The question is at which biaxial strain in the (001) plane the in-plane stress of CoNi4Si10 (I4/m) comes to 1.97 GPa, within 0.40 GPa. It was answered by calculations with PBEsol using VASP 6.6.1. No settings other than -2, -1, +1 and +2 % can be used in the calculations.

A first run was made at +2 % and gave 3.05 GPa. The result up to this point was too high. This, together with the fact that more stretching needs more tensile stress, led to -1 % being calculated next, and -2.34 GPa was obtained. By a linear estimate, the target is reached at about +1.4 %. The run at the nearest setting, +1 %, yielded 1.96 GPa. As this falls within the tolerance, no further settings were examined.